Which of 9 crystals that contain sulfur has an effective electron mass of 0.375 mₑ, within 0.010 mₑ? To answer this, candidates are calculated one after another using PBE+D4 in CP2K. Prior to these calculations, all structures had been relaxed using PBE+D3(BJ). The band gap of each candidate is known from earlier calculations and is listed below.

```
candidate   structure  band gap (eV)
In3Se2S            Cm           0.42
Ga3InSe2S2       P3m1           0.93
Bi3SbS4Br4         Pm           1.72
BiSbS2Br2      Pmn2_1           1.68
GaInSeS           R3m           0.55
As4Se3S3           Cm           0.75
GaIn3Se3S        P3m1           0.46
BiSb3S4Br4         Pm           1.57
Sb2SeSI2       Pmn2_1           1.39
```

For crystals that contain sulfur, previous results indicate that the effective electron mass is mostly larger where the band gap is larger, and the search makes use of this.

The first candidate is Ga3InSe2S2, whose effective electron mass comes out at 0.138 mₑ.

The result lies below the target. The next choice, Bi3SbS4Br4, has a larger band gap of 1.72 eV and gives 0.380 mₑ.

That matches the target of 0.375 mₑ to within tolerance, so this crystal is the one sought, found after two runs.